At what biaxial strain in the (11-20) plane does the density of MgZnO2 (P3m1) reach 4.217 g/cm³, within 0.005 g/cm³? We answer this with rigid-ion Morse calculations in LAMMPS. The settings open to us are limited to -1.5, -0.75, 0, +0.75 and +1.5 %.

Starting at 0 %, we obtain 4.265 g/cm³. At this stage the value is too high. Given that stretching a crystal usually lowers its density, the next setting is +0.75 %, at 4.240 g/cm³. Linearly, the target should lie near +1.44 %. The closest setting available is +1.5 %, and it gives 4.214 g/cm³. Close enough to 4.217 g/cm³, so the search is complete.

Every run mentioned above appears in the table that follows, listed in order of calculation.

```
strain (%)	density (g/cm³)
0	4.265
0.75	4.240
1.5	4.214
```